## Choosing among crystals that contain selenium to match a set band gap

Using r2SCAN-L in VASP, we look through 8 crystals that contain selenium one by one for a band gap of 1.52 eV, within 0.10 eV. The formation energy of each candidate is already known from earlier calculations and is listed below.

```
candidate   structure  formation energy (eV/atom)
CsYSe2           R-3m                       −1.94
AlWSe4           Cmmm                       −0.37
CsLaSe2          R-3m                       −2.01
GaSe         P6_3/mmc                       −0.32
CsScSe2          R-3m                       −1.75
Na2AlBSe4         I-4                       −0.87
AlAu2BSe4         I-4                       −0.23
Zn4CdSe3S2      I-4m2                       −0.82
```

Previous results for crystals that contain selenium point to a trend: a higher formation energy mostly comes with a smaller band gap. The search follows this trend.

1. We start with Na2AlBSe4, which gives 3.12 eV.
2. Too high, then, so we look for a higher formation energy and pick AlAu2BSe4 (−0.23 eV/atom). The result is 0.50 eV.
3. The linear estimate from the last two results is a formation energy of about −0.48 eV/atom. The closest remaining candidate is AlWSe4, at −0.37 eV/atom, which gives 0.00 eV.
4. For AlWSe4, the result moves away from the target, which the rule of thumb did not lead us to expect. Other factors besides the formation energy must play a part, so the search goes on. Since the value is too low, a crystal with a lower formation energy comes next. That is Zn4CdSe3S2, at −0.82 eV/atom, and it yields 1.52 eV.

That matches the target of 1.52 eV, and the search stops after four runs.